The task is to bring the mean nearest-neighbour distance of MnFeNi9Pt (P4mm) to 2.459 Å, within 0.002 Å, by changing the biaxial strain in the (110) plane. Each run is a PBEsol calculation in Quantum ESPRESSO 7.5. The choice is limited to -2.4, -1.6, -0.8 and 0 %. A run at a setting in between is not possible.

We start at 0 %. The result is 2.471 Å. So far the result is too high. Because stretching a crystal usually moves its atoms apart, the next setting is -1.6 %. It gives 2.445 Å.

The linear estimate from the last two runs is about -0.74 %. The closest setting we can use is -0.8 %. There the result is 2.458 Å. This meets the target. At -0.8 %, the value is 2.458 Å. The search took three runs.